**Search among crystals of four elements for a target formation energy**

This section describes how I searched 10 crystals of four elements for a formation energy of -1.712 eV/atom (within 0.080 eV/atom), computing the formation energy for each candidate in turn with PBE in the unnamed code. Each candidate's mean nearest-neighbour distance was already available from earlier calculations. I list them here.

```
candidate            mean nearest-neighbour distance (Å)
In4BiSbP2 (Cm)                                     2.671
MgTi2GeO6 (R3)                                     1.940
TiCrMo2N4 (P2/m)                                   2.099
Hf2Pt3Ir3B2 (P4mm)                                 2.228
TaPb2BiO6 (Amm2)                                   2.072
Ba2YCo4O8 (Cmmm)                                   2.043
AlCoAgSb (Pmn2_1)                                  2.535
Si4Ge4PbC (Imm2)                                   2.334
TaSi3Ge2C2 (P3m1)                                  2.154
Cu2Au4Pd3Sb3 (P3m1)                                2.634
```

I picked the next candidate using a trend seen in earlier results for crystals of four elements, where those with a larger mean nearest-neighbour distance mostly also have a higher formation energy. The first candidate is TiCrMo2N4, whose formation energy comes out as -0.597 eV/atom. Because this is too high, I picked MgTi2GeO6 next, with a smaller mean nearest-neighbour distance (1.940 Å). The calculation yields -2.532 eV/atom. Drawing a straight line through the two most recent results gives a mean nearest-neighbour distance of roughly 2.007 Å. I therefore calculated Ba2YCo4O8 (2.043 Å), the nearest candidate left, and obtained -1.764 eV/atom. This crystal is therefore the one I was looking for.